# Finding a desired ionisation energy among films with (010) faces that contain oxygen

We look among 13 films with (010) faces that contain oxygen for one with an ionisation energy of 3.957 eV, within 0.100 eV. The ionisation energy is calculated for one candidate at a time, with LDA in Quantum ESPRESSO. The band gap of the candidates, from earlier calculations, is listed below.

| candidate | crystal structure | film | band gap (eV) |
|---|---|---|---|
| ZrO2(010) | P2_1/c | 5.2 Å | 2.198 |
| Sc2TiSiO7(010) | Cm | 12.9 Å | 3.845 |
| BaSrCuO3(010) | Imm2 | 8.0 Å | 0.764 |
| HfTiO4(010) | Pc | 9.8 Å | 3.648 |
| V2Mn2O7(010) | C2/m | 4.3 Å | 0.174 |
| HfO2(010) | P2_1/c | 7.7 Å | 1.879 |
| SiSe2O6(010) | P2_1/c | 6.5 Å | 2.482 |
| V2O5(010) | Pmmn | 11.6 Å | 0.689 |
| Na2SO4(010) | Fddd | 11.9 Å | 4.597 |
| LaYO3(010) | P2_1/m | 5.6 Å | 2.478 |
| Sr3Ca2O5(010) | C2/m | 7.0 Å | 2.073 |
| AlInCu2O4(010) | C2/m | 6.0 Å | 0.520 |
| Li3Zn2SbO6(010) | C2/m | 13.4 Å | 2.529 |

This trend holds for films with (010) faces that contain oxygen in earlier results: a larger band gap mostly means a higher ionisation energy. It guides the next choice. The first candidate is BaSrCuO3(010). Its ionisation energy comes out at 3.638 eV. Since the value is too low, we try HfO2(010). Its band gap of 1.879 eV is larger. The result is 3.942 eV. It meets the target within the tolerance. The search ends after two runs.